Which of 8 gold-doped crystals has a substitution energy of 6.3 eV, within 0.5 eV? The substitution energy is calculated with r2SCAN in the unnamed plane-wave code, one candidate at a time.

Before the search, we gather the distance to the site's neighbours of each candidate from earlier calculations into a table.

```
candidate  crystal structure                      defect  mean distance to neighbours (Å)
Ru                       fcc  Au-doped, cell of 27 atoms                            2.745
Al2CoCu                 Cmmm  Au-doped, cell of 36 atoms                            2.541
TiO2                I4_1/amd  Au-doped, cell of 30 atoms                            2.047
MgRh2O4               spinel  Au-doped, cell of 56 atoms                            2.197
Ta2O5                   Cmmm  Au-doped, cell of 28 atoms                            1.977
MoN                 P6_3/mmc  Au-doped, cell of 32 atoms                            2.375
Pd                       fcc  Au-doped, cell of 27 atoms                            2.779
CdSiP2                 I-42d  Au-doped, cell of 40 atoms                            2.456
```

Among gold-doped crystals, a larger distance to the site's neighbours mostly goes with a lower substitution energy, according to earlier results. This helps us choose the next candidate. A calculation for Au-doped Ta2O5 comes first and yields 13.1 eV. The result is above the target. The next candidate should have a larger distance to the site's neighbours, so we take Au-doped MoN (2.375 Å) and obtain 5.6 eV. We are below the target, so we move to Au-doped MgRh2O4, with a smaller distance to the site's neighbours of 2.197 Å. Its result is 6.6 eV. Since this crystal meets the target, the search is finished after three runs.